Let's find which of 16 crystals of space group P3m1 reaches a minimum optical phonon frequency of 155.3 cm⁻¹, within 4.0 cm⁻¹. The minimum optical phonon frequency of each candidate comes from PBE in VASP, one at a time.

The table below lists the bulk modulus for every candidate, taken from earlier calculations.

```
candidate	bulk modulus (GPa)
ZrHfCN	235.0
SnPb2SeS2	41.3
MgHgS2	52.8
SrZnAlSi2	54.9
InBAsN	109.0
Zn2CdTe3	39.6
InAgPCl	42.0
Mg2Cd2TeS3	47.4
ZrWSi	147.6
MgCoO2	125.1
In4SbP3	50.9
Mg2PI	44.1
CdHg2Te2S	39.4
Al2InSb3	45.0
Mg6TeSe5	42.8
GaIn2Sb2N	48.3
```

Earlier results for crystals of space group P3m1 show that those with a higher bulk modulus mostly have a higher minimum optical phonon frequency. That gives us a way to choose the next candidate.

We start with Zn2CdTe3, and its minimum optical phonon frequency comes out at 30.5 cm⁻¹.

Too low. We go to a higher bulk modulus and take ZrHfCN, whose bulk modulus is 235.0 GPa. That gives 156.5 cm⁻¹.

So this crystal is the match, and the search ends after two runs.